**Finding the strain along [001] under uniaxial stress at which SrTiO3 (cubic perovskite) reaches a target maximum zone-centre phonon frequency without LO shift**

At what strain along [001] under uniaxial stress is the maximum zone-centre phonon frequency without LO shift of SrTiO3 (cubic perovskite) equal to 549 cm⁻¹, within 2 cm⁻¹? We answer with AM05 runs in SIESTA. Runs are possible only at -1.5, -1, -0.5 and 0 %.

Start at 0 %: the result is 529 cm⁻¹.

The first run, at an end of the range, falls short, so the remaining candidates all lie on one side of it. The next, -1 %, yields 549 cm⁻¹. This matches 549 cm⁻¹ within the tolerance, which ends the search.